Among 11 crystals of space group P3m1 that contain oxygen, we want one whose minimum direct gap comes to 4.477 eV, within 0.100 eV. The calculations use PW91 in FLEUR, one candidate at a time. Keep in mind that the structures were first relaxed with PBE, and only then were the values calculated with another method.

The mean atomic mass is already known for every candidate. Here it is:

| candidate | mean atomic mass (u) |
|---|---|
| YScO3 | 36 |
| LaAlO3 | 43 |
| La2YScO6 | 51 |
| LuYO3 | 62 |
| MgZnO2 | 30 |
| SrCeO3 | 55 |
| LaYO3 | 55 |
| La2LuYO6 | 64 |
| LaLuO3 | 72 |
| YAlO3 | 33 |
| MgZn2CdO4 | 41 |

Earlier results for crystals of space group P3m1 that contain oxygen show that those with a higher mean atomic mass mostly have a larger minimum direct gap. We use this to guide our choice.

We begin with SrCeO3, and the result is 1.938 eV. The value is below the target. We move to a higher mean atomic mass and pick LaLuO3, with 72 u, which gives 4.380 eV. That is the crystal we wanted. The search ends here.